Among 10 crystals of space group P-6m2 that contain chlorine, one is sought whose elastic constant C44 lies within 0.5 GPa of 8.2 GPa. Each candidate is calculated in turn with PBEsol in VASP 6.6.1.

For each candidate, the formation energy is already available from previous calculations, as follows.

| candidate | formation energy (eV/atom) |
|---|---|
| Na3BrCl2 | −1.738 |
| Sn2SbCl | −0.311 |
| CsSr2AsCl2 | −1.701 |
| In3Br2Cl | −0.691 |
| RbBa2PCl2 | −1.687 |
| KSr2AsCl2 | −1.694 |
| KPb2PCl2 | −0.904 |
| Cs3BrCl2 | −1.945 |
| Mg2PCl | −0.946 |
| Ca2BrCl3 | −2.196 |

Among crystals of space group P-6m2 that contain chlorine, earlier calculations indicate that a higher formation energy usually goes with a higher elastic constant C44, and the search is guided accordingly.

1. KSr2AsCl2 is calculated first, giving an elastic constant C44 of 9.6 GPa.
2. Above target. Next: Na3BrCl2, lower formation energy (−1.738 eV/atom). Result: 8.0 GPa.

The result matches the target of 8.2 GPa, so this crystal is the one looked for, found after two runs.